V3Ga (Pm-3n): adjusting biaxial strain in the (001) plane to reach a target density

This search concerns V3Ga (Pm-3n): which biaxial strain in the (001) plane gives a density of 6.79 g/cm³, within 0.01 g/cm³? Each run is a PBE calculation in VASP. The settings available for the runs are -1, 0, +1 and +2 %, and no others.

The first run, at 0 %, gives 6.74 g/cm³. So far the result is too low. We know that stretching a crystal usually lowers its density, so the next run uses -1 %. It gives 6.79 g/cm³. This meets the target of 6.79 g/cm³ within the tolerance. The search is complete.